**Among crystals that contain aluminium, one crystal with the wanted minimum direct gap**

Calculations with G0W0@PBEsol in VASP 6.6.1 are used to identify which of 13 crystals that contain aluminium reaches a minimum direct gap of 4.316 eV, within 0.200 eV. The candidates are treated one at a time. The geometries were not optimised in these calculations but taken from an earlier relaxation with PBEsol. Each candidate's mean atomic mass is known from the outset and appears in the table below.

```json
[
  {"candidate": "Al3SbAs2", "structure": "Imm2", "mean atomic mass (u)": 58.8},
  {"candidate": "CaHfAl2O6", "structure": "Imm2", "mean atomic mass (u)": 36.9},
  {"candidate": "AlGaCu2O4", "structure": "P-3m1", "mean atomic mass (u)": 36.0},
  {"candidate": "Al3AsP2", "structure": "P3m1", "mean atomic mass (u)": 36.3},
  {"candidate": "ScAlGa2O6", "structure": "Cm", "mean atomic mass (u)": 30.7},
  {"candidate": "AlInCu2O4", "structure": "P-3m1", "mean atomic mass (u)": 41.6},
  {"candidate": "GaAlN2", "structure": "R-3m", "mean atomic mass (u)": 31.2},
  {"candidate": "Al4SbAs2P", "structure": "R3m", "mean atomic mass (u)": 51.3},
  {"candidate": "ScAlGa2N4", "structure": "P-4m2", "mean atomic mass (u)": 33.4},
  {"candidate": "AlInO3", "structure": "R-3c", "mean atomic mass (u)": 38.0},
  {"candidate": "AlGaO3", "structure": "R3c", "mean atomic mass (u)": 28.9},
  {"candidate": "Al3GaP4", "structure": "P-43m", "mean atomic mass (u)": 34.3},
  {"candidate": "GaAl3As4", "structure": "P3m1", "mean atomic mass (u)": 56.3}
]
```

Earlier results for crystals that contain aluminium show that those with a higher mean atomic mass mostly have a smaller minimum direct gap, and this guides the choice among the candidates.

The first candidate is AlInO3, whose minimum direct gap comes out as 3.676 eV. The last result lies below the target, which points to a crystal with a lower mean atomic mass. Al3GaP4, at 34.3 u, produces 2.166 eV. Here the rule of thumb fails: Al3GaP4 moves the result away from the target, showing that the mean atomic mass does not tell the whole story. The search carries on. With the value below the target, AlGaO3 is chosen for its lower mean atomic mass of 28.9 u. Its result is 6.260 eV. Linear estimation gives a mean atomic mass of about 31.5 u for the target. Among the candidates left, GaAlN2 lies nearest at 31.2 u, and its result is 4.243 eV. That matches the target of 4.316 eV, so this crystal is the one being looked for.